The share of As replaced by Sb is sought at which AlAs (rock salt) has a maximum zone-centre vibration frequency of 235.85 cm⁻¹ (tolerance 5.00 cm⁻¹). Runs are done with r2SCAN in VASP. Runs can only be made at the following settings: 25, 50, 75 and 100 %.

The initial calculation is made at 50 % and returns 272.79 cm⁻¹. The value exceeds the target. To establish which way to go, a run at 75 % follows. It gives 236.65 cm⁻¹. That meets the target of 235.85 cm⁻¹ within the set tolerance, so no further runs are needed.